Tuning the mean nearest-neighbour distance of NiSi2 (fluorite) by biaxial strain in the (001) plane

NiSi2 (fluorite), mean nearest-neighbour distance. Want 2.3463 Å, within 0.0007 Å. Will scan biaxial strain in the (001) plane. WC calculations in SIESTA. The available settings are -1.5, -0.75, 0, +0.75 and +1.5 %. Nothing in between can be run.

Started at 0 %. Result: 2.3423 Å. +0.75 % is next, because stretching a crystal usually moves its atoms apart and the value so far is too low. It gives 2.3461 Å. Close enough to 2.3463 Å. Search done after two runs.